Tuning the minimum direct gap of Y2C3N6 (C2/m) by biaxial strain in the (001) plane

The aim of this search is to find the biaxial strain in the (001) plane at which the minimum direct gap of Y2C3N6 (C2/m) reaches 2.615 eV, within 0.006 eV. Each setting is checked by a calculation with AM05 in VASP 6.6.1. Structural relaxation was carried out earlier with r2SCAN, and the relaxed structures served as input for these calculations. The available settings are -2.4, -1.2, 0, +1.2 and +2.4 %, and runs at any other setting are not possible.

A first calculation at +1.2 % yields 2.646 eV. As the result is too high and the direction of change is not yet known, the workflow tries 0 % next and obtains 2.627 eV. A linear estimate based on the last two runs gives about -0.8 %, and the run at the nearest available setting, -1.2 %, results in 2.599 eV. The settings -1.2 % and 0 % are neighbours among those available, and the target of 2.615 eV lies between their results, yet neither result falls within the tolerance. The closest is 0 %, with 2.627 eV. A straight line between the two results reaches the target at about -0.5 %.